Exercise: at which share of Si replaced by Ge does the mean nearest-neighbour distance of Si2Sn (Cm) reach 2.48 Å, within 0.01 Å? We answer this with calculations using PBE+D3(BJ) in CP2K. Only the following settings can be computed: 0, 12.5, 62.5, 75 and 100 %.

First, a run at 75 %. This gives 2.50 Å. The value is above the target. We do not yet know the direction. A second run at 100 % gives 2.54 Å. A linear estimate from the last two runs gives about 62 %. The nearest available setting is 62.5 %. There we get 2.48 Å. The target of 2.48 Å is reached within the tolerance. The search ends after three runs.